For CaSi (Cmcm), the question is at which biaxial strain in the (001) plane the mean nearest-neighbour distance reaches 2.735 Å, within 0.001 Å. Calculations with PBEsol in the unnamed plane-wave code answer it one run at a time. It helps to keep in mind that the calculations cover just -0.8, 0, +0.8 and +1.6 %, and nothing beyond these settings.

The search opens at 0 %, with a result of 2.740 Å. It is known that stretching a crystal usually moves its atoms apart. Because the result obtained so far is too high, the next run uses −0.8 %, and it yields 2.735 Å. This is close enough to the target of 2.735 Å, so the search stops after two runs.